**Strain along [0001] under uniaxial stress and the mean nearest-neighbour distance of Ti4WC5 (R-3m)**

The task is to find the strain along [0001] under uniaxial stress that brings the mean nearest-neighbour distance of Ti4WC5 (R-3m) to 2.1502 Å. A deviation of up to 0.0007 Å is accepted. We use PBEsol in VASP 6.6.1. We can compute results at -1, 0, +1 and +2 %, and at no other setting.

First, a run at 0 %. It gives 2.1453 Å.
The value so far is too low. It is known that stretching a crystal usually moves its atoms apart. The next run therefore used +1 % and gave 2.1487 Å.
The value moved the right way but has not reached the target. We continue to +2 %. It yields 2.1522 Å.
No setting meets the target of 2.1502 Å. It falls between the results for +1 % and +2 %, which are neighbours. Both miss the tolerance. +1 % comes closest, at 2.1487 Å. Linear interpolation places the target near +1.4 %.

The table below lists all runs in the order they were made.

| strain (%) | mean nearest-neighbour distance (Å) |
|---|---|
| 0 | 2.1453 |
| 1 | 2.1487 |
| 2 | 2.1522 |